The question here was which of the 14 crystals with the rock-salt structure reaches a Debye temperature of 960.96 K to within 20.00 K. I used r2SCAN+rVV10 in VASP 6.6.1 and calculated the candidates one after the other. I started from earlier calculations of the volume per atom, which I collected for all candidates in this table:

\begin{tabular}{lr}
\hline
candidate & volume per atom (Å³) \\
\hline
PbS & 26.08 \\
PbTe & 34.19 \\
CdO & 13.04 \\
EuTe & 34.23 \\
RbH & 26.37 \\
SnSb & 28.54 \\
SnS & 24.14 \\
YN & 14.58 \\
CdSe & 22.74 \\
NaF & 11.78 \\
YBi & 31.21 \\
SnSe & 26.69 \\
TiC & 10.11 \\
PbSe & 29.05 \\
\hline
\end{tabular}

Among crystals with the rock-salt structure, a larger volume per atom mostly goes with a lower Debye temperature, according to earlier results. This helped me decide which candidate to try.

My first calculation was for NaF, with a result of 554.51 K.

To bring the result up, I went to TiC, which has a smaller volume per atom (10.11 Å³). Its result was 958.95 K.

So this is the crystal I was searching for, and I stopped at this point.